This part of the report searches 11 crystals of space group C2 for one with a longitudinal speed of sound of 4.390 km/s, within 0.100 km/s, and the longitudinal speed of sound of each candidate is calculated in turn with PET-MAD-S 1.6 in UPET 0.3.1.

From earlier calculations, the mean nearest-neighbour distance is available for every candidate, as shown in the following table.

\begin{tabular}{lr}
\hline
candidate & mean nearest-neighbour distance (Å) \\
\hline
Mg4CdHg5Te10 & 2.813 \\
Ga3In2As5 & 2.495 \\
Nb4AsN3 & 2.277 \\
Ga2In4Sb3As2P & 2.552 \\
Hf3WSi2 & 2.624 \\
CuAg5As2S8 & 2.317 \\
Sc3Ga2InN6 & 2.176 \\
HfTiN2 & 2.163 \\
Al5Sb2AsN2 & 2.126 \\
Ga2In4Sb3As3 & 2.586 \\
TaNb3P4 & 2.537 \\
\hline
\end{tabular}

The choice of candidates was guided by earlier results for crystals of space group C2, which show that those with a larger mean nearest-neighbour distance mostly have a lower longitudinal speed of sound.

The first calculation was done for HfTiN2, and the result is 6.487 km/s.

The value is above the target, so the search moves to a candidate with a larger mean nearest-neighbour distance. This is Ga3In2As5, whose mean nearest-neighbour distance is 2.495 Å, and it gives 4.390 km/s.

This meets the target of 4.390 km/s within the tolerance, so the search ends with this crystal after two runs.